# Finding the biaxial strain in the (0001) plane that gives Zr2CdHgS6 (R32) a chosen mean nearest-neighbour distance

The aim is to find the biaxial strain in the (0001) plane at which the mean nearest-neighbour distance of Zr2CdHgS6 (R32) reaches 2.507 Å, within 0.002 Å. Calculations with PBEsol in VASP answer this. Runs could be carried out at -1.6, -0.8, 0, +0.8 and +1.6 % and at no other setting.

The first run, at 0 %, gives 2.486 Å. The value obtained so far was too low. It is known that stretching a crystal usually moves its atoms apart. The next run therefore used +1.6 %, on the side this points to. It gave 2.507 Å. This result lies within the tolerance, so the search ends here.